PBEsol calculations in Quantum ESPRESSO are used to find the thickness of a film with (001) faces at which TiSi (Pnma) has a density of states near the Fermi level of 1.22 states/eV per atom, to within 0.03 states/eV per atom. The available settings are 5, 9.9, 14.9 and 19.9 Å, and no runs can be made at other values.

The first run, at 9.9 Å, gives 0.84 states/eV per atom. Below target. To find the direction, a second run at 19.9 Å: 0.59 states/eV per atom. That went the wrong way. Trying 5 Å instead gives 1.22 states/eV per atom. That is near enough to 1.22 states/eV per atom, so the search ends after three runs.